Using r2SCAN in VASP, we vary the pressure for ZnPbTeS (P4/mmm) until its density comes to 7.11 g/cm³, within 0.01 g/cm³. We can run the calculations at 0, 0.5, 1 and 1.5 GPa, and at no other settings.

The search begins with a run at 0 GPa, which gives 6.99 g/cm³. So far the result is too low, and pressure raises the density. That points to 0.5 GPa as the next setting. It gives 7.05 g/cm³. A straight line through the two latest results hits the target at about 1.00 GPa. The closest setting is 1 GPa, with a result of 7.11 g/cm³. This result is close enough to 7.11 g/cm³, so we stop here.